At which pressure does the minimum direct gap of GaAlP2 (R3m) reach 2.845 eV, within 0.020 eV? Calculations with HSE06@PBE in GPAW 26.7.0 can answer this. Before these calculations, the structures had been relaxed with PBEsol. Runs were possible at a fixed set of settings only. These were 0, 1.5, 3 and 6 GPa.

The first run is at 0 GPa. It gives 2.717 eV. With 3 GPa, the value is 2.899 eV. This setting comes next because the first run, at one end of the range, gave a value that was too low. Only one side was left to try. Draw a straight line through the last two points. It reaches the target near 2.1 GPa. At 1.5 GPa, the nearest option, the result is 2.812 eV. The search ends without a match. The target of 2.845 eV lies between the results for 1.5 GPa and 3 GPa, two neighbouring settings. Neither result is within the tolerance. The closest is 1.5 GPa, with 2.812 eV. A straight line between the two results reaches the target at about 2.1 GPa.